**Finding the biaxial strain in the (0001) plane that gives AlN (wurtzite) the wanted in-plane stress**

This entry tracks the search for the biaxial strain in the (0001) plane that brings the in-plane stress of AlN (wurtzite) to 8.127 GPa, within 0.900 GPa, using PET-OMat-S calculations in UPET 0.3.1. We only have calculations at -2, -1, +1 and +2 %, so those are the settings to choose from.

The first run, at -2 %, gives -9.868 GPa. The value so far is too low. Since more stretching needs more tensile stress, the next setting to try is +1 %, which gives 4.348 GPa. A straight line through the last two runs reaches the target at about +1.8 %. The nearest available setting is +2 %, which gives 8.283 GPa. This is close enough to the target of 8.127 GPa, and the search ends after three runs.